Among 10 sheets that contain selenium, we look for one with a minimum direct gap of 1.230 eV, within 0.060 eV. Each candidate is calculated in turn with LDA in the unnamed code. The table lists the mean nearest-neighbour distance of every candidate, taken from earlier calculations.

```
candidate           form  mean nearest-neighbour distance (Å)
Y2Te2Se     single layer                               2.9258
WSe2        single layer                               2.5074
Sb4Te4SeS       2 layers                               2.8134
Sc3BiTe5Se  single layer                               2.7787
ZnSnSe2     single layer                               2.5203
WSeS        single layer                               2.4280
Pt2SnSe3S3  single layer                               2.4844
BiSbSe3         2 layers                               2.8324
Pt3Se4S2    single layer                               2.4231
GaInSeS     single layer                               2.4662
```

For sheets that contain selenium, previous calculations show a trend: as the mean nearest-neighbour distance rises, the minimum direct gap mostly falls. A larger mean nearest-neighbour distance therefore suggests a smaller minimum direct gap.

We begin with WSe2. Its minimum direct gap comes out as 1.745 eV. The last value is too high. A larger mean nearest-neighbour distance points to Sb4Te4SeS, at 2.8134 Å, which gives 0.453 eV. To raise the result, we choose ZnSnSe2, whose mean nearest-neighbour distance of 2.5203 Å is smaller. The calculation gives 1.314 eV. The result is above the target. We turn to Sc3BiTe5Se, whose mean nearest-neighbour distance is larger at 2.7787 Å, and obtain 0.618 eV. No crystal meeting the condition was found in four runs. Taken together with the guiding rule, the results narrow the wanted mean nearest-neighbour distance to the interval between 2.5203 Å and 2.7787 Å. The untried candidates all lie outside it, so the search ends. The closest value obtained was 1.314 eV, for ZnSnSe2.